Which of 11 films that contain gallium has an ionisation energy of 5.25 eV, within 0.03 eV? We calculate the ionisation energy with PW91 in SIESTA, one candidate at a time. PBEsol provides the relaxed crystal structures that these calculations start from.

For each candidate, the band gap is already known from earlier calculations:

| candidate | crystal structure | film | band gap (eV) |
|---|---|---|---|
| GaIn2SbAs2(11-20) | P3m1 | 4.3 Å | 1.48 |
| Sc3Ga2N5(100) | C2/m | 18.0 Å | 0.90 |
| Ga2O3(100) | C2/m | 11.9 Å | 2.18 |
| AlGa2AsP2(11-20) | P3m1 | 7.8 Å | 1.18 |
| Al3Ga2Sb5(100) | C2 | 19.4 Å | 0.57 |
| Al2GaAs3(100) | Imm2 | 8.0 Å | 1.14 |
| Ga3SbAs2(100) | C2 | 18.5 Å | 0.69 |
| AlGa2P2N(100) | Imm2 | 3.6 Å | 1.13 |
| GaInN2(010) | Pmc2_1 | 5.8 Å | 1.03 |
| GaIn4Sb5(100) | Imm2 | 9.1 Å | 0.79 |
| VGaC2(11-20) | P6_3mc | 6.6 Å | 0.50 |

The choice follows a trend from earlier results for films that contain gallium: those with a larger band gap mostly have a higher ionisation energy.

For GaInN2(010), the first candidate, the calculated ionisation energy is 5.11 eV.

The result lies below the target. We therefore turn to AlGa2P2N(100), whose band gap of 1.13 eV is larger, and obtain 5.09 eV.

With AlGa2P2N(100), the result departs from the target despite the rule of thumb, so the band gap alone does not settle it. Since the value is too low, we choose AlGa2AsP2(11-20), with a larger band gap of 1.18 eV. The calculation gives 5.24 eV.

With this result, the search has found the crystal it needs.